Which of 12 sheets that contain mercury has an ionisation energy of 7.70 eV, within 0.06 eV? The ionisation energy is calculated for one candidate at a time with PBE in Quantum ESPRESSO. Values of the band gap, known from earlier calculations, are listed for all candidates below.

| candidate | band gap (eV) |
|---|---|
| Hg2MoO4 | 2.329 |
| ZnHgCl4 | 2.512 |
| Hg2WO4 | 2.610 |
| HgBr2 | 2.087 |
| CdHgI4 | 1.380 |
| HgSnCl4 | 1.869 |
| CdHgCl4 | 2.670 |
| CaHgH4O4 | 1.861 |
| HgCl2 | 2.452 |
| MgHgCl4 | 2.547 |
| Zn2CdHgCl8 | 2.698 |
| HgI2 | 1.801 |

Previous calculations on sheets that contain mercury show that a higher ionisation energy is mostly found together with a larger band gap. The next candidate is chosen with this in mind.

For the first candidate, Hg2MoO4, the ionisation energy comes out as 6.99 eV.

The result is too low, so a crystal with a larger band gap is taken next: CdHgCl4, with a band gap of 2.670 eV. It gives 7.73 eV.

The search concludes with CdHgCl4, which gives 7.73 eV. In all, two runs were made.